Our aim is to find the biaxial strain in the (100) plane at which Hf2GeO6 (C222) has an in-plane stress of -0.754 GPa, within 0.200 GPa. To this end we carry out a series of PBE calculations in GPAW. In answering this, we are restricted to the settings at which a run can be made, namely -2, -1, +1 and +2 %.

The search opens with a run at +1 %, which gives 0.803 GPa. So far the result is too high. Physics tells us that more stretching needs more tensile stress, and following that hint we move to -2 %, where the value comes out at -1.482 GPa. A linear estimate from the last two runs places the target near -1.0 %. The nearest setting we can use is -1 %, and there the calculation gives -0.758 GPa. This meets the target of -0.754 GPa within the tolerance, which brings the search to an end.